We have 12 crystals of space group I4/mmm. We look for one with a basal-plane thermal expansion coefficient at 300 K of 36 ×10⁻⁶/K, within 1 ×10⁻⁶/K. Each candidate is calculated separately with PBEsol, using VASP. From earlier calculations, each candidate has a known Debye temperature. The table gives them.

| candidate | elastic Debye temperature (K) |
|---|---|
| K2HgO2 | 215.7 |
| Al3Cu | 406.5 |
| Rb2HgO2 | 172.2 |
| NbMo2 | 432.2 |
| TiMo2 | 441.4 |
| BaO2 | 344.7 |
| Sc2AlN3 | 943.6 |
| VNi3 | 541.2 |
| Na2HgO2 | 259.9 |
| Cs2HgO2 | 140.4 |
| Sc3InN4 | 732.6 |
| V2Sn | 427.9 |

What do earlier results tell us? For crystals of space group I4/mmm, the basal-plane thermal expansion coefficient at 300 K is mostly smaller when the Debye temperature is higher. We pick candidates with this in mind.

The search begins with Sc3InN4, which gives 9 ×10⁻⁶/K. We are too low. A crystal with a lower Debye temperature should help. BaO2 has 344.7 K and gives 37 ×10⁻⁶/K. The search ends here, since this crystal is the one we looked for.